Computational search for a given volume per atom in crystals that contain antimony

Among 15 crystals that contain antimony, one with a volume per atom of 24.0 Å³, within 0.5 Å³, is sought. The volume per atom is calculated for one candidate at a time at the PBE+D3(BJ) level with VASP. For every candidate, the mean atomic mass is already available and is listed below.

| candidate | mean atomic mass (u) |
|---|---|
| In2Sb2Te3Se3 (Pm) | 109.3 |
| InBi2SbTe6 (R3m) | 142.0 |
| InSbTeSe2 (R3m) | 104.4 |
| Sb2S3 (P-3m1) | 67.9 |
| ScBi2SbTe6 (Cm) | 135.0 |
| VSbCl (P3m1) | 69.4 |
| GaInSbAs (R3m) | 95.3 |
| BiSbTe3 (P2/m) | 142.7 |
| In2B4Sb3P3 (Amm2) | 60.9 |
| Bi4Sb4Te5Se6S (Pm) | 123.3 |
| Sb4Te2Se3S (Pm) | 101.1 |
| InSb3Te4Se2 (Pm) | 114.8 |
| Bi2Sb4Te3Se6 (C2/m) | 117.4 |
| AlSb (zinc blende) | 74.4 |
| BiSbSe3 (R3m) | 113.5 |

Candidates are selected on the basis that, for crystals that contain antimony, earlier results mostly link a higher mean atomic mass with a larger volume per atom.

Calculation of the first candidate, GaInSbAs, gives 28.9 Å³.

As the result is too high, In2B4Sb3P3 is calculated next, its mean atomic mass of 60.9 u being lower. It yields 20.1 Å³.

The target is estimated at a mean atomic mass of about 76.1 u by a straight line through the last two points, and AlSb, with 74.4 u, is the closest remaining choice. It gives 29.2 Å³.

From a straight line through the two most recent results, a mean atomic mass of about 66.7 u is expected to meet the target. Sb2S3 (67.9 u) comes closest among those left and gives 24.2 Å³.

With this value, the target of 24.0 Å³ is reached, and this crystal was taken as the answer after four runs.